For Al7In2Ni6 (R3) I look for the strain along [1-100] under uniaxial stress at which the uniaxial stress comes to −2.0 GPa, within 0.4 GPa, using PBE calculations in the unnamed plane-wave code. Runs are possible at -2.4, -1.2, +1.2 and +2.4 %, and at no other settings.

To start, I take +1.2 % and get 2.1 GPa.
The current result is too high. I use the fact that more stretching needs more tensile stress, so −1.2 % is the natural next step. It gives −2.1 GPa.
That is within the tolerance, so I stop here.